We want the pressure that brings the minimum direct gap of InBPN (P3m1) to 1.389 eV, with a tolerance of 0.009 eV. To find it, we run calculations with PBE0 in PySCF at several settings. A relaxation with PBEsol provided the crystal structures for these calculations. Keep in mind that results can be obtained for 0, 4, 8 and 12 GPa only, so those are the settings we can check.

At 4 GPa, the first calculation gives 1.470 eV. Too high so far. To see which way the value moves, we make a second run at 8 GPa, which gives 1.530 eV.

A linear estimate from the last two runs puts the target at roughly -1.4 GPa. The nearest setting we can use is 0 GPa, which gives 1.392 eV. That is within the tolerance of the target, so no further runs are needed.